I looked for a crystal with a lattice parameter a of 3.097 Å, within 0.030 Å, among 13 crystals of space group Pmmm that contain nitrogen, working through them one at a time with PBEsol in Quantum ESPRESSO. The mean atomic mass was known beforehand for all candidates, and I have listed it in the table below.

```
candidate    mean atomic mass (u)
Cr4CN3                       32.8
ZrHf3N4                      85.3
Zr5TiN6                      49.0
YSc5N6                       33.1
Sc2AlInN4                    36.0
Mn3In2Co3N2                  59.9
Mn3Ga2Co3N2                  50.9
Sc3AlN4                      27.2
YAl2GaN4                     33.6
Ti2NClF2                     30.5
Zr5HfN6                      59.9
Zr5CrN6                      49.3
Hf3VN4                       80.3
```

The choice was guided by earlier results for crystals of space group Pmmm that contain nitrogen, where those with a higher mean atomic mass mostly also have a larger lattice parameter a.

To begin with I took Mn3Ga2Co3N2, which gave 3.700 Å. To bring the value down, the next candidate needed a lower mean atomic mass, so I took Sc3AlN4 (27.2 u), which gave 3.089 Å. That makes this crystal the one being looked for, and the search stops here.